Screening crystals of space group P2/m for a wanted transverse speed of sound

The question for this entry: which of 10 crystals of space group P2/m has a transverse speed of sound of 2.808 km/s, within 0.100 km/s? We calculate the transverse speed of sound with PET-OMat-S in UPET 0.3.1, one candidate at a time.

We have the mean atomic mass for all candidates in hand. Here it is.

\begin{tabular}{lr}
\hline
candidate & mean atomic mass (u) \\
\hline
CrMoSb4 & 105.8 \\
Y3Sc2AlN6 & 39.0 \\
Co5Pt & 81.6 \\
Nb2VRe & 105.7 \\
Zn2PbN2 & 73.2 \\
In2NiAu & 121.3 \\
TiNb3O8 & 37.9 \\
TaVW2 & 149.9 \\
NiCu2Ag & 73.4 \\
HfTi5N6 & 41.8 \\
\hline
\end{tabular}

Earlier results for crystals of space group P2/m show that those with a higher mean atomic mass mostly have a lower transverse speed of sound. We use this to guide the choice among the candidates. First up is HfTi5N6, with a result of 4.657 km/s. The result is above the target. We move to a higher mean atomic mass and pick Nb2VRe (105.7 u), which gives 2.445 km/s. The result is below the target. We move to a lower mean atomic mass and pick Co5Pt (81.6 u), which gives 2.876 km/s. That is within the tolerance, so this is the crystal we were looking for.